The target is a volume per atom of 14.0 Å³ for CdCu2SnO4 (P-3m1), with a tolerance of 0.1 Å³. The setting varied is the pressure. Each run uses PET-OMat-S in UPET 0.3.1. Only the settings 0, 4, 8 and 16 GPa were available for the runs.

The first run, at 0 GPa, gives 15.1 Å³.

The result so far is too high. It is known that pressure lowers the volume per atom. The next run therefore uses 8 GPa. It gives 14.0 Å³.

The tolerance is met, and the search stops after two runs.